## Finding a wanted density of states near the Fermi level among crystals that contain rhodium

The aim is to find, among 10 crystals that contain rhodium, one with a density of states near the Fermi level of 0.636 states/eV per atom ± 0.020 states/eV per atom. Candidates are calculated one by one with r2SCAN+rVV10 in VASP 6.6.1. The crystal structures were relaxed beforehand with r2SCAN.

For each candidate, the mean atomic mass is known in advance. The values are:

```
candidate,mean atomic mass (u)
RhRu7 (P-6m2),101.3
RhGe (Pnma),87.8
RhB (NiAs type),56.9
AlRhRuMo (P4mm),81.7
Al2CuRh (P4/mmm),55.1
NbRh (P4/mmm),97.9
RhGe (zinc blende),87.8
RhRu5 (C2/m),101.4
RhO2 (rutile),45.0
BaRh2P2 (I4/mmm),81.0
```

Earlier results for crystals that contain rhodium show that those with a higher mean atomic mass mostly have a higher density of states near the Fermi level. This guides the choice.

Al2CuRh is calculated first. The density of states near the Fermi level is 0.281 states/eV per atom. To bring the value up, a crystal with a higher mean atomic mass is chosen. This is AlRhRuMo (81.7 u), which gives 0.625 states/eV per atom. This crystal is the one that was looked for.